# Finding the pressure that gives Si3N4 (Fd-3m) a chosen change in volume per atom

Suppose we need the change in volume per atom of Si3N4 (Fd-3m) to be -0.9 %, within 0.1 %. We find the pressure that achieves this by calculating with PBEsol in VASP 6.6.1 at one setting after another. The calculations can only be run at the following settings: 1.5, 3, 4.5 and 6 GPa.

Our first calculation is at 6 GPa. The result is -1.9 %.

We started at the edge of the range of settings. That result was too low, which left only the settings on one side as candidates. Of these, 3 GPa came next, with a result of -0.9 %. This result meets the target within the tolerance, so we stopped the search at this point.